The goal is the strain along [010] under uniaxial stress that brings the volume per atom of BaSnS2 (P2_1/c) to 30.1 Å³, within 0.1 Å³. We calculate with r2SCAN in the unnamed plane-wave code. For this question, the data set offers runs at -1, 0, +1 and +2 % and nowhere else.

Starting at 0 %, the calculation gives 29.7 Å³. So far the result is too low. Because stretching a crystal usually gives it more volume, the next run uses +1 % and obtains 29.9 Å³. A straight line through the last two runs reaches the target at about +2.0 %. The nearest available setting is +2 %, which gives 30.1 Å³. This value falls within the tolerance of the target, so the search ends here after three runs.